**Li3N (P6/mmm): biaxial strain in the plane normal to [001] required for a target volume per atom**

For Li3N (P6/mmm), the biaxial strain in the plane normal to [001] giving a volume per atom of 11.69 Å³ within 0.06 Å³ is sought by calculation (PBE, the unnamed code). Only the following settings are open for runs: -4.04, -3.37, -0.83, -0.43, 0, +1.58, +2.33 and +3.03 %.

Initial setting 0 %. Result: 11.05 Å³. Current value: too low. Since stretching a crystal usually gives it more volume, the next setting is +1.58 %. Result: 11.39 Å³. A linear estimate gives about +2.97 %. Run at +3.03 %, nearest possible: 11.70 Å³. That meets the target 11.69 Å³ within tolerance. Search stopped after three runs.